The goal was to find, among 11 crystals that contain phosphorus, a crystal with a maximum atomic spin moment of 3.67 μB, give or take 0.20 μB. Candidates were calculated one by one with PBE+U in VASP 6.6.1.

For each candidate, the volume per atom was known from previous calculations. These values are collected in the following table.

```
candidate   structure  volume per atom (Å³)
Ni2P2O7        P2_1/c                 10.72
Cr2HgP2O8        Fddd                 12.89
VCo3PO8          C2/m                 10.88
Eu5Pb2P6         Pbam                 27.08
MnZn3P2O9        C2/m                 11.86
SrV2P4O14         P-1                 12.99
V2CdP4O14         P-1                 12.57
V2CoP2O10      P2_1/c                 11.79
Mn2CdP2O10       Fddd                 11.36
KMnP3O9         P-6c2                 14.52
EuCo3Ni2P3       Cmcm                 13.26
```

The choice of candidates drew on a pattern seen earlier in crystals that contain phosphorus: where the volume per atom was larger, the maximum atomic spin moment was mostly larger as well.

1. KMnP3O9 was calculated first. Its maximum atomic spin moment came to 4.67 μB.
2. Since the value was above the target, MnZn3P2O9 was tried next, with a smaller volume per atom of 11.86 Å³. The result was 4.66 μB.
3. With the result too high, the next pick was Ni2P2O7, whose volume per atom was smaller at 10.72 Å³. It gave 1.82 μB.
4. Joining the last two results with a straight line suggested a volume per atom near 11.46 Å³. Mn2CdP2O10, at 11.36 Å³, was the nearest remaining choice and gave 3.62 μB.

That was close enough to 3.67 μB, so this crystal was the one the search had been looking for. It took four runs.